**Screening of films with (001) faces for a given electron affinity**

This search looks for an electron affinity of 3.28 eV, within 0.10 eV, among 11 films with (001) faces. Each candidate is calculated in turn with HSE06@PBE in GPAW 26.7.0. We used structures relaxed previously with PBE. Known values of the band gap, from earlier calculations, are listed for each candidate in the table.

| candidate | crystal structure | film | band gap (eV) |
|---|---|---|---|
| CdAs(001) | Pbca | 4.1 Å | 1.570 |
| YN(001) | rock salt | 4.9 Å | 1.809 |
| ZnSnO3(001) | C2/m | 18.0 Å | 2.706 |
| KF(001) | rock salt | 10.8 Å | 7.102 |
| LiInO2(001) | I4_1/amd | 7.1 Å | 2.314 |
| NaBr(001) | rock salt | 9.1 Å | 5.307 |
| SnF2(001) | P4_12_12 | 8.5 Å | 4.836 |
| RbF(001) | rock salt | 17.2 Å | 6.772 |
| SrMoO4(001) | I4_1/a | 6.1 Å | 5.659 |
| SrSnO3(001) | Pnma | 5.8 Å | 3.503 |
| PbSe(001) | rock salt | 18.6 Å | 1.221 |

In earlier results for films with (001) faces, a larger band gap usually accompanies a smaller electron affinity. Candidates are chosen with this in mind.

KF(001) is calculated first. The result is 0.68 eV. The value lies below the target, so we move to a smaller band gap. SrSnO3(001) has 3.503 eV and gives 3.07 eV. The last two results define a straight line. It meets the target at a band gap of roughly 3.187 eV. We take ZnSnO3(001) (2.706 eV), the nearest candidate left, and obtain 6.28 eV. The search ends without a match. The results so far and the search rule place the wanted crystal at a band gap between 2.706 eV and 3.503 eV. No untried candidate has a band gap in that range. The closest result was that of SrSnO3(001), at 3.07 eV.